# Matching a set band gap within a group of crystals that contain magnesium

Which of 11 crystals that contain magnesium has a band gap of 1.29 eV, within 0.10 eV? The band gap is calculated for one candidate at a time, with PBEsol in FLEUR. All structures were first relaxed with r2SCAN. The values were then calculated on these structures.

Each candidate's mean atomic mass is known beforehand, as listed below.

```
candidate        mean atomic mass (u)
Mg2Cu (Fddd)                     37.4
MgGeSb2 (R-3m)                   85.1
KMgBi (P4/nmm)                   90.8
KMgP (P4/nmm)                    31.5
MgTiO3 (R-3)                     24.0
Mg6SbAs3 (R-3m)                  49.2
KMgAs (P4/nmm)                   46.1
Ca3Mg3N4 (C2)                    24.9
Li2MgSnS4 (Pc)                   35.6
KMgSb (P4/nmm)                   61.7
MgZnO2 (Pmc2_1)                  30.4
```

Earlier results for crystals that contain magnesium show that those with a higher mean atomic mass mostly have a smaller band gap. This trend guided the choice of candidates. The search begins with Li2MgSnS4, which gives 2.49 eV. The result is too high. The next crystal, KMgSb, has a higher mean atomic mass of 61.7 u. It yields 1.27 eV. The crystal meets the condition. The search took two runs.